Crystals of two elements screened by density

Task: among 9 crystals of two elements, find one with a density of 7.0 g/cm³, within 0.2 g/cm³. The density is calculated one candidate at a time with RPBE+D3(BJ) in the unnamed plane-wave code. For all candidates, the mean atomic mass is available beforehand:

```
candidate    structure  mean atomic mass (u)
NbC          rock salt                    52
CdTe       zinc blende                   120
FeO          rock salt                    36
MgO          rock salt                    20
MnO          rock salt                    35
MgS        zinc blende                    28
LiF          CsCl type                    13
MnPt            P4/mmm                   125
InP        zinc blende                    73
```

The choice rests on earlier results for crystals of two elements. There, the density is mostly higher where the mean atomic mass is higher.

First up: MgO. Result: 4.0 g/cm³. To bring the value up, the next candidate has a higher mean atomic mass: NbC (52 u). It returns 8.7 g/cm³. Joining the last two results by a straight line points to a mean atomic mass of roughly 40 u. FeO lies nearest with 36 u and yields 6.3 g/cm³. No match was found. Given the rule that guided the search and the values found so far, the mean atomic mass of the wanted crystal should fall between 36 u and 52 u. Every untried candidate lies outside that range. The nearest value came from FeO, at 6.3 g/cm³.